Using LAMMPS 22 Jul 2025 with MEAM, I determine at which share of Si replaced by C the mean nearest-neighbour distance of Si (diamond) is 2.35 Å, to within 0.04 Å. The protocol allows runs at 0, 12.5, 50 and 100 % and at no other settings.

At 100 %, the first calculation yields 1.54 Å. The first run, at the extreme end of the available settings, gave a result that was too low, so only the settings on one side of it remain. I continue with 12.5 %, which gives 2.17 Å. The direction was right, but the step too short. At 0 %, further on, the result is 2.35 Å. The result lies within the tolerance. I end the search after three runs.